**Choosing the pressure that gives GaP (zinc blende) a target maximum zone-centre phonon frequency without LO shift**

The task: find the pressure at which GaP (zinc blende) has a maximum zone-centre phonon frequency without LO shift of 375.03 cm⁻¹, give or take 2.00 cm⁻¹. Each trial is a PBEsol calculation run in Quantum ESPRESSO 7.5. Only the settings 0, 2, 4 and 8 GPa are open to us, so we work with these.

Run one is at 0 GPa and yields 356.92 cm⁻¹.

We began at one end of the range and got a value below the target. The search can only continue in one direction now. Trying 4 GPa gives 376.23 cm⁻¹.

That is close enough to the target of 375.03 cm⁻¹, and we can stop.